The question is at which thickness of a film with (010) faces the minimum direct gap of Mg2SeS (Pmmn) reaches 2.13 eV, within 0.02 eV. Calculations with PBEsol in VASP 6.6.1 answer it. Calculations are available only at 5.3, 10.6, 16 and 21.3 Å.

A first calculation at 16 Å gives 2.22 eV.

Since the value is too high and one run leaves the direction open, the next run is at 10.6 Å, giving 2.43 eV.

The direction was wrong, so 21.3 Å, on the other side, is tried next. It gives 2.13 eV.

The search thus ends after three runs, the target of 2.13 eV being met within the tolerance.